# Tuning the minimum direct gap of MgSiAs2 (I-42d) by varying the pressure

Which pressure brings the minimum direct gap of MgSiAs2 (I-42d) to 2.08 eV within 0.01 eV? TASK runs in VASP 6.6.1 decide it. The input structures are r2SCAN relaxed structures. Settings other than 0, 0.5, 1 and 2 GPa cannot be run.

Run 1, at 0 GPa, gives 2.13 eV.

With the first run at an end of the range and its value too high, only one direction is left. Running 1 GPa gives 2.08 eV. This is within tolerance, and the search ends after two runs.